**Finding the pressure at which CaMg2Sb2 (P-3m1) reaches a set elastic constant C11**

The task is to find the pressure at which CaMg2Sb2 (P-3m1) has an elastic constant C11 of 110.38 GPa, within 2.00 GPa. The runs use PET-OMAD-S in UPET 0.3.1. Only the following settings are available: 0, 2, 4, 6 and 8 GPa.

The first run, at 4 GPa, gives 101.17 GPa. That is too low, and one run alone does not show which way to go, so a second run is made at 6 GPa. It gives 110.14 GPa. This is within the tolerance, so the search ends here.